Which of 12 crystals that contain niobium has a maximum zone-centre phonon frequency without LO shift of 686.32 cm⁻¹, within 20.00 cm⁻¹? Candidates are calculated one after another with PET-MAD-S 1.6 in UPET 0.3.1.

The table lists the bulk modulus for each candidate, known from earlier calculations.

| candidate | bulk modulus (GPa) |
|---|---|
| Ta2NbRu3 (P4/mmm) | 194.57 |
| TaNb6C7 (R-3m) | 224.70 |
| Ta3NbC2 (P3m1) | 239.99 |
| Sc2TaNbN4 (P-6m2) | 249.42 |
| TaNb2VN4 (Pmm2) | 299.03 |
| Hf2NbCN2 (Immm) | 223.34 |
| Zr3Nb2C5 (I4/mmm) | 233.19 |
| Hf2Ti3NbN6 (C2/m) | 240.74 |
| NbMo3 (P4/mmm) | 161.96 |
| Nb2Mo3N5 (P-6m2) | 254.94 |
| NbPF (Cmmm) | 128.12 |
| NbBi (I4_1md) | 121.20 |

Within crystals that contain niobium, earlier results link a higher bulk modulus to a higher maximum zone-centre phonon frequency without LO shift in most cases, which guides the choice of candidates.

Ta3NbC2 comes first. Its maximum zone-centre phonon frequency without LO shift is 611.30 cm⁻¹. Since the result falls short of the target, Nb2Mo3N5 follows, its bulk modulus being higher at 254.94 GPa. The result is 715.83 cm⁻¹. The last two points, taken on a straight line, suggest a bulk modulus of about 250.72 GPa. The best remaining match is Sc2TaNbN4, with 249.42 GPa, and its result is 682.11 cm⁻¹. Here the crystal that was looked for is found, and no further candidates are needed.